# Finding the biaxial strain in the (001) plane that gives Ni4SiGe3 (Pm) a target density

Here we search for the biaxial strain in the (001) plane that brings the density of Ni4SiGe3 (Pm) to 7.835 g/cm³ within 0.010 g/cm³, using PBEsol in VASP. Our choice is restricted to -2, -1, 0, +1 and +2 %, because these are the only settings at which a run can be done.

We start at 0 % and obtain 7.796 g/cm³. The value so far is too low. Since stretching a crystal usually lowers its density, the next run uses -2 %, which gives 7.933 g/cm³.

Drawing a straight line through the last two points, we expect the target at about -0.6 %. At -1 %, the nearest setting we can use, the result is 7.865 g/cm³. Here the search ends without a match. The results for -1 % and 0 % lie on either side of 7.835 g/cm³, and both are outside the tolerance. The better of the two is -1 %, at 7.865 g/cm³. Linear interpolation puts the target at about -0.6 %.